The search covers 10 crystals that contain silicon, with the goal of a maximum zone-centre phonon frequency without LO shift of 441.3 cm⁻¹ to within 10.0 cm⁻¹. Candidates are calculated one by one with PET-OMAD-S as implemented in UPET. Before the search, the mean atomic mass of all candidates is known. The values are given below.

| candidate | structure | mean atomic mass (u) |
|---|---|---|
| Si7GeSn2 | R3m | 51 |
| Si4Ge3SnC2 | Cm | 47 |
| CaPd2Si2 | I4/mmm | 62 |
| Ti2Ru3MoSi3 | Amm2 | 64 |
| WSiSe5 | I4mm | 87 |
| NbWSi4 | C2/m | 65 |
| HfTiSiGe | Pmm2 | 82 |
| Si3Ge7C2 | Cm | 51 |
| HfTiSi4 | Amm2 | 56 |
| Ta2Nb2Si3Ge | Pm | 88 |

In earlier results for crystals that contain silicon, those with a higher mean atomic mass mostly had a lower maximum zone-centre phonon frequency without LO shift. The search relies on this trend when choosing candidates.

The calculation for Si4Ge3SnC2, the first candidate, gives 729.4 cm⁻¹.

This is too high, so the next candidate should have a higher mean atomic mass: HfTiSiGe, with 82 u. It gives 354.6 cm⁻¹.

Because the last result is too low, the search moves to a crystal with a lower mean atomic mass, namely NbWSi4 (65 u). The result is 380.8 cm⁻¹.

The result lies below the target, so the search turns to HfTiSi4, whose mean atomic mass of 56 u is lower. Its calculated value is 445.9 cm⁻¹.

That result is within the tolerance, so this is the crystal that was sought.